### Biaxial strain in the (0001) plane required for a specified mean nearest-neighbour distance in MgTe (wurtzite)

The task is to determine the biaxial strain in the (0001) plane that brings the mean nearest-neighbour distance of MgTe (wurtzite) to 2.7984 Å within 0.0020 Å. All runs use PBE in GPAW 26.7.0. The accessible settings are limited to -2.4, -1.2, 0, +1.2 and +2.4 %.

Run 1 at 0 %: 2.8144 Å.

The current value is too high. Since stretching a crystal usually moves its atoms apart, the next run uses -1.2 %. It gives 2.7985 Å. The result meets the target of 2.7984 Å within tolerance. The search ends after two runs.